Target: an electron affinity of 3.73 eV for WS2 (P6_3/mmc), within 0.01 eV. Setting: number of layers. Method: HSE06@PBE in GPAW 26.7.0. All geometries had been optimized with rev-vdW-DF2 before this work. Calculations are available only at 1, 2, 3 and 4 layers.

A first run at 2 layers yields 3.59 eV.

This falls short of the target. A single run gives no direction. At 4 layers, the result is 3.73 eV.

This value is close enough to 3.73 eV. The search is complete after two runs.